I want to find the pressure at which InAlN2 (R3m) has a density of 5.67 g/cm³, to within 0.01 g/cm³. The runs use PBEsol in VASP. The calculations can be set up at 0, 1.5, 3 and 6 GPa, and at no other settings.

The run at 0 GPa comes out at 5.47 g/cm³.

The value so far is too low. Since pressure raises the density, the next run moves to 3 GPa, which gives 5.57 g/cm³.

The straight line through the two latest points crosses the target at roughly 6.0 GPa. At 6 GPa, the nearest setting, the value is 5.66 g/cm³.

With this result inside the tolerance, the search is complete after three runs.